Solution: choosing the strain along [010] under uniaxial stress that gives Na4Mg2SeS3 (Fmm2) its wanted band gap

Question: which strain along [010] under uniaxial stress gives Na4Mg2SeS3 (Fmm2) a band gap of 4.161 eV, within 0.008 eV? It is answered by runs with PBE0@PBE in GPAW. All structures come from an earlier relaxation with PBEsol, a different method. Runs can be done only at 0, +1.5, +3 and +4.5 %.

At 0 %, the first run gives 4.314 eV. At the outermost setting the value was already too high. The remaining settings therefore all lie on one side, and +3 % comes next, giving 4.226 eV.

From the last two runs, a linear estimate gives about +5.2 %. Of the settings available, +4.5 % is nearest: 4.158 eV. This is within the tolerance, so the search ends here.